### Matching a wanted longitudinal speed of sound among crystals of space group P4/mmm

One by one, 11 crystals of space group P4/mmm can be calculated with PBEsol in the unnamed code. The question is which of them has a longitudinal speed of sound of 6.619 km/s, within 0.070 km/s. The following table lists the known mean atomic mass of each candidate.

```
candidate   mean atomic mass (u)
Ti2SnPbO6                  51.76
AlRu3Mo2                   87.02
ZnFe2Co4Si                 55.11
Sc3AlCu2                   48.16
Mn4Co3Pt                   73.95
In2TeSe                   109.05
TiGaRu2                    79.93
Sc3AlN4                    27.23
RhW                       143.38
AlCo2Ag                    63.18
K2TaSbO6                   47.69
```

A pattern from earlier results for crystals of space group P4/mmm helps here: those whose mean atomic mass is higher mostly have a longitudinal speed of sound that is lower.

1. Calculated first, AlRu3Mo2 yields a longitudinal speed of sound of 6.414 km/s.
2. The result lies below the target. We move to a crystal with a lower mean atomic mass, Mn4Co3Pt (73.95 u), and get 5.845 km/s.
3. The value for Mn4Co3Pt moves the wrong way, showing that more than mean atomic mass matters. The search carries on. Since the result is too low, the search turns to ZnFe2Co4Si, whose mean atomic mass is lower at 55.11 u. Its result is 6.563 km/s.

This crystal meets the target, and the search stops here.